We sought the share of N replaced by P at which the mean nearest-neighbour distance of AlN (wurtzite) reaches 2.173 Å, within 0.020 Å, using PBEsol calculations in VASP. Within this study, runs can be made at 0, 16.7, 66.7, 83.3 and 100 % and at no other setting.

Our initial setting of 100 % gives 2.367 Å. 83.3 % was tried next, because the first run, made at the end of the range of settings, gave a value that was too high and left candidates on one side only. It gave 2.172 Å. Since this result is within the tolerance, no further runs were needed. In total, the search took two runs.